At which pressure does the volume per atom of ZrTiSi2 (Pmmm) come to 15.00 Å³, within 0.04 Å³? The search answers this with PBEsol calculations in GPAW 26.7.0. Calculations are available only at 0, 2, 4, 6 and 8 GPa.

A first calculation at 0 GPa yields 15.81 Å³. A result that is too high calls for a change of setting. The change is chosen because pressure lowers the volume per atom. 2 GPa is taken next. It yields 15.58 Å³. The change was in the right direction but too small. So the search moves on to 4 GPa. The value there is 15.37 Å³. A linear estimate gives about 7.5 GPa. The run is made at 8 GPa, as close as the settings allow. The result is 14.97 Å³. This is within the tolerance. The search ends here.